**Adjustment of the band gap of HfZn2SnO6 (R3) by variation of the biaxial strain in the (0001) plane**

For HfZn2SnO6 (R3), the biaxial strain in the (0001) plane is to be found at which the band gap comes to 2.62 eV, with a tolerance of 0.01 eV. The runs are done with optB88-vdW in VASP 6.6.1. Prior to these calculations, the structures were relaxed with PBEsol. The runs are restricted to -2, -1, 0, +1 and +2 %.

First, 0 % is tried. This gives 2.77 eV. This is too high, and with one run it is not yet known which way to go. A second run is made at -1 %, giving 2.83 eV. From a straight line through the last two results, the target is expected near +2.5 %. The run is made at +2 % and gives 2.62 eV. The target of 2.62 eV is reached within the tolerance. No further settings were tried.